We look for the share of Co replaced by Ni at which CoSi2 (fluorite) has a lattice parameter a of 5.334 Å. A difference of 0.004 Å is allowed. The runs use PET-OMAD-S in UPET 0.3.1. The choice is limited to 0, 25, 50, 75 and 100 %. A run at a setting in between is not possible.

Our first calculation is at 0 %. It yields 5.313 Å.
We started at an extreme setting. The value there is too low. This leaves settings on one side only. Next comes 25 %, with a result of 5.321 Å.
A linear estimate puts the target at about 66 %. We choose the nearest setting, 75 %. The run gives 5.359 Å.
The linear estimate from the last two runs is about 42 %. The closest setting we can use is 50 %. There the result is 5.336 Å.
The result lies within the tolerance of the target value. We stop.